PBE calculations in VASP 6.6.1, one candidate at a time, seek a surface energy of 2.0 J/m² (within 0.1 J/m²) among 14 films with (110) faces.

The mean nearest-neighbour distance of each candidate is known from earlier calculations:

| candidate | crystal structure | film | mean nearest-neighbour distance (Å) |
|---|---|---|---|
| MnNi(110) | P4/mmm | 6.2 Å | 2.479 |
| ZnNi(110) | P4/mmm | 7.7 Å | 2.489 |
| FeCo2Pd(110) | P4mm | 7.5 Å | 2.438 |
| La2CuSi(110) | P4/mmm | 10.3 Å | 3.013 |
| MgSiN2(110) | I-42d | 6.5 Å | 1.785 |
| TiCoAuMo(110) | P4mm | 9.0 Å | 2.529 |
| AlNiCu(110) | half-Heusler | 9.9 Å | 2.376 |
| AlFe2Co3(110) | P4/mmm | 6.1 Å | 2.412 |
| Li2LuMg(110) | Heusler | 5.0 Å | 3.126 |
| Al2CoRu(110) | Heusler | 6.2 Å | 2.511 |
| AlCoCu(110) | half-Heusler | 7.8 Å | 2.353 |
| Ti2Zn(110) | I4/mmm | 4.3 Å | 2.663 |
| SnTe(110) | rock salt | 6.8 Å | 3.117 |
| CsRbPtCl6(110) | F-43m | 7.4 Å | 2.597 |

Among films with (110) faces, those with a larger mean nearest-neighbour distance have mostly had a lower surface energy in earlier results, and the choice of candidates follows this.

1. Starting with ZnNi(110) gives 1.6 J/m².
2. Too low. Next is AlCoCu(110), whose mean nearest-neighbour distance is smaller at 2.353 Å, giving 0.9 J/m².
3. AlCoCu(110) moved the result away from the target, so the mean nearest-neighbour distance is not the only factor. The search continues. Since the value is too low, the search moves to a smaller mean nearest-neighbour distance: MgSiN2(110) (1.785 Å), giving 2.0 J/m².

With the result inside the tolerance of the target, this crystal is the one sought. The search took three runs.